For CdPbTeSe (R3m), we want the strain along [11-20] under uniaxial stress at which its density equals 7.98 g/cm³ within 0.01 g/cm³. Runs with PBEsol in VASP settle this. The settings available for the runs were -3, -1.5, 0, +1.5 and +3 %, and no others.

We start at +3 %, which gives 7.84 g/cm³. The value so far is too low. Since stretching a crystal usually lowers its density, the next setting should lie on the side that corrects this, so we try +1.5 %, which gives 7.88 g/cm³. The last step went the right way but not far enough, so we go further, to 0 %. It gives 7.91 g/cm³. Going by a straight line through the last two runs, the target lies at about −3.5 %. So the next run is at −3 %, the nearest possible setting, which gives 7.98 g/cm³. Since the result now agrees with the target within the tolerance, no further runs are needed.